The search looked for a formation energy of −0.47 eV/atom, within 0.03 eV/atom, among 9 crystals that contain cobalt. Each candidate was calculated in turn in GPAW at the rSCAN level. Values of volume per atom from earlier calculations were available for all candidates and are given below.

| candidate | structure | volume per atom (Å³) |
|---|---|---|
| AlGa2Co2 | P-3m1 | 13.355 |
| CoSi | P6_3/mmc | 14.611 |
| CoSi | P2_13 | 10.622 |
| AlCo2Si2 | P-3m1 | 12.096 |
| CoSi | CsCl type | 10.651 |
| CoSi | rock salt | 12.452 |
| ZnAlCo | half-Heusler | 14.530 |
| AlCo2Ge2 | P-3m1 | 13.240 |
| CoSi | zinc blende | 16.191 |

For crystals that contain cobalt, earlier results indicated that the formation energy was mostly higher where the volume per atom was larger. This rule guided the search.

1. The search began with CoSi (P6_3/mmc), which gave 0.26 eV/atom.
2. The value lay above the target, so CoSi (CsCl type), with a smaller volume per atom (10.651 Å³), followed. It gave −0.30 eV/atom.
3. Since the value exceeded the target, the next candidate was CoSi (P2_13), with a smaller volume per atom of 10.622 Å³. Its result was −0.47 eV/atom.

This was the crystal sought, and the search ended after three runs.